I search for the thickness of a film with (110) faces that gives TaW (CsCl type) a density of states near the Fermi level of 1.30 states/eV per atom, within 0.03 states/eV per atom. The runs use PBE in VASP. I can run the calculations at 4.6, 6.9, 9.2 and 11.5 Å and at no other settings.

Starting at 11.5 Å, I get a value of 0.80 states/eV per atom. A value below the target came from the very first run, which used an extreme setting. Only the settings on the opposite side are left, and 6.9 Å is tried next, giving 0.93 states/eV per atom. The step helps but falls short, so 4.6 Å is next. It gives 1.32 states/eV per atom. It falls within the tolerance, which ends the search after three runs.

You can find every run from above in this table, kept in the order in which I made them.

| thickness (Å) | DOS within 0.2 eV of the Fermi level (states/eV per atom) |
|---|---|
| 11.5 | 0.80 |
| 6.9 | 0.93 |
| 4.6 | 1.32 |